The search covers 9 single layers. Goal: an ionisation energy of 5.49 eV, within 0.06 eV. Each candidate is run separately with SCAN in GPAW.

The band gap of every candidate is known from earlier calculations and listed below.

```
candidate,band gap (eV)
InCuSe2,1.392
InTe,1.869
GaTe,1.744
InCuTe2,0.946
AlS,2.442
CuI,2.514
ZnAl2S4,1.979
GaSe,2.443
GaS,2.852
```

The choice rests on earlier results for single layers. There, the ionisation energy is mostly higher where the band gap is larger.

First up: InTe. Result: 5.62 eV.

To bring the value down, the next candidate has a smaller band gap: GaTe (1.744 eV). It returns 5.47 eV.

Done in two runs: this crystal is the one that was looked for.